# Finding the strain along [110] under uniaxial stress that gives Zn2GaAgSe4 (I-42m) a chosen density

At what strain along [110] under uniaxial stress does Zn2GaAgSe4 (I-42m) reach a density of 5.40 g/cm³, to within 0.01 g/cm³? Calculations with HSE06 in the unnamed code answer this. Only the settings -2.4, -1.2, 0, +1.2 and +2.4 % are available for runs.

Starting at 0 %, the result is 5.38 g/cm³. As stretching a crystal usually lowers its density, and the result so far is too low, -1.2 % is tried next. It yields 5.40 g/cm³. This meets the target of 5.40 g/cm³ within the tolerance, so no further runs are needed.